### InAs (zinc blende): finding the share of In replaced by Al for a given volume per atom

Search for the share of In replaced by Al that brings the volume per atom of InAs (zinc blende) to 24.57 Å³, within 0.20 Å³. The values are calculated with LDA in GPAW. Runs can be made only at 0, 25, 50, 75 and 100 %. Settings in between cannot be run.

At 0 %, the first run gives 27.27 Å³. The first run used a setting at one end of the range. Its result was too high. Only settings on one side remain. The next run uses 50 % and gives 24.65 Å³. This lies within the tolerance. The search ends.